## Screening crystals that contain aluminium for a target band gap

To find a band gap of 2.91 eV within 0.10 eV among 10 crystals that contain aluminium, we calculated the candidates one at a time with r2SCAN in VASP.

Earlier calculations have already provided the mean nearest-neighbour distance for all candidates. They are:

| candidate | mean nearest-neighbour distance (Å) |
|---|---|
| LaAl2InO6 (R32) | 1.9728 |
| Sc2AlAg3O6 (C2/m) | 2.0002 |
| AlB2As2P (P3m1) | 2.0823 |
| Al2B3P2N3 (Cm) | 1.7141 |
| Y3AlO6 (Cmc2_1) | 1.9858 |
| Al4Pt (Ccce) | 2.5331 |
| LaAlPb (I4_1md) | 2.9333 |
| AlIn2BSb4 (Pmm2) | 2.5401 |
| MgHfAl2O6 (P4/mmm) | 1.9442 |
| Al3Co2Rh (P-3m1) | 2.4567 |

Earlier results for crystals that contain aluminium show that those with a larger mean nearest-neighbour distance mostly have a smaller band gap. This helps decide which candidate to try next.

A first calculation for LaAlPb gives a band gap of 0.00 eV. That is too low, so next comes a crystal with a smaller mean nearest-neighbour distance: Al3Co2Rh, at 2.4567 Å. It gives 0.00 eV. Too low. We move to a smaller mean nearest-neighbour distance and try MgHfAl2O6 (1.9442 Å), which gives 2.85 eV. So this is the crystal we were looking for.